The question is which biaxial strain in the (001) plane gives ScInSe3 (I-4m2) a volume per atom of 25.792 Å³, with a tolerance of 0.100 Å³. PET-OMAD-S calculations in UPET settle it. Only the settings -3, -1.5, 0, +1.5 and +3 % are available for calculation, and no values in between can be run.

The search begins at +3 %, with a result of 26.993 Å³. It is known that stretching a crystal usually gives it more volume. Because the current value is too high, the next run used 0 % and obtained 25.790 Å³. Since the result is within the tolerance, the search ends.